# Ta2O5 (Cmmm): solving for the biaxial strain in the (010) plane that yields a given density

Goal of this workflow: a density of 7.576 g/cm³ (within 0.020 g/cm³) for Ta2O5 (Cmmm), reached by adjusting the biaxial strain in the (010) plane. Each run is a PBEsol calculation in VASP 6.6.1. Only the following settings are available for runs: -1.2, 0, +1.2 and +2.4 %.

Our first setting is +1.2 %, which gives 7.459 g/cm³. So far the value is too low, and stretching a crystal usually lowers its density. That points to 0 % as the next setting, and it gives 7.585 g/cm³. The result of 7.585 g/cm³ at 0 % is within tolerance, and the search ends here after two runs. Exactly 7.576 g/cm³ would correspond to about +0.09 %, going by interpolation between the runs.